## A search of crystals of space group Pmn2_1 that contain oxygen for a given band gap

The band gap is to be calculated with PBEsol in GPAW, one crystal at a time, until one of 12 crystals of space group Pmn2_1 that contain oxygen is found with a value of 1.467 eV, within 0.200 eV. The geometries come from a prior relaxation with PBE, a method other than the one used for the properties.

As a guide, the mean atomic mass of each candidate, already known, is listed in the following table.

```
candidate  mean atomic mass (u)
Ca2SeSO6                  28.72
HfWO5                     63.19
Li3PO4                    14.47
PbSO4                     50.54
WSnO5                     54.65
Li3VO4                    16.97
InHO2                     36.96
CsClO3                    43.27
CaSO4                     22.69
WGeO4                     53.41
NbAsO4                    38.64
NbBiO4                    60.98
```

Earlier results for crystals of space group Pmn2_1 that contain oxygen show that those with a higher mean atomic mass mostly have a smaller band gap. This guides the choice of the next candidate.

The first candidate is PbSO4, with a band gap of 3.876 eV. Since the value is too high, the next crystal should have a higher mean atomic mass. The choice is HfWO5, at 63.19 u, and it yields 0.899 eV. A linear estimate from the last two results places the target near a mean atomic mass of 60.78 u. The closest remaining candidate is NbBiO4, with 60.98 u, which yields 3.216 eV. The search ends here without a match. From the results so far and the rule that guided the search, the wanted crystal should have a mean atomic mass between 60.98 u and 63.19 u, but none of the untried candidates falls in that range. The closest result was that of HfWO5, with 0.899 eV.